The volume per atom of ZrSeS (P3m1) as a function of biaxial strain in the (0001) plane, with a search for a target value

Here I determine, with rev-vdW-DF2 calculations in VASP, the biaxial strain in the (0001) plane at which ZrSeS (P3m1) has a volume per atom of 24.51 Å³ within 0.05 Å³. I can give results for 0, +1, +2 and +3 % only, since these are the settings at which runs are possible.

The first run, at 0 %, gives 23.78 Å³.

The value so far is too low. Since stretching a crystal usually gives it more volume, I moved to +1 %, which gave 24.15 Å³.

From a straight line through the last two points, the target should lie at about +2.0 %. The closest setting I can use is +2 %, and it gives 24.51 Å³.

This result is within the tolerance, which ends the search after three runs.